This part records a search among 11 films that contain aluminium for a minimum direct gap of 0.663 eV, within 0.060 eV. Each candidate was calculated on its own with PBEsol in VASP 6.6.1. Here are the candidates with their mean nearest-neighbour distance, as found in earlier calculations:

| candidate | crystal structure | film | mean nearest-neighbour distance (Å) |
|---|---|---|---|
| Li3AlGa2O6(010) | C2/m | 4.3 Å | 1.8850 |
| AlInSbAs(11-20) | R3m | 8.6 Å | 2.5700 |
| AlInTe3(0001) | R-3 | 19.5 Å | 2.7985 |
| AlInAs2(11-20) | P3m1 | 12.4 Å | 2.4921 |
| AlInO3(11-20) | R3m | 8.1 Å | 1.8918 |
| AlIn2Sb2N(11-20) | P3m1 | 4.1 Å | 2.3164 |
| Al2O3(0001) | – | 11 Å, Al at the surface | 1.8116 |
| AlIn4P5(11-20) | R3m | 4.1 Å | 2.4296 |
| Al3Ga2As3P2(11-20) | R3m | 7.9 Å | 2.3862 |
| AlGa2P3(100) | I-4m2 | 5.8 Å | 2.3381 |
| Al3P2N(11-20) | P3m1 | 5.4 Å | 2.0937 |

Among films that contain aluminium, the earlier calculations mostly pair a larger mean nearest-neighbour distance with a smaller minimum direct gap. I applied this rule only to films that contain aluminium when choosing the next candidate. The search began with Al3P2N(11-20), which gave a minimum direct gap of 0.754 eV. The result was above the target, so the next run was AlGa2P3(100), with its larger mean nearest-neighbour distance of 2.3381 Å. It gave 0.632 eV. With this result within the tolerance, the search is over after two runs, and this is the crystal I was after.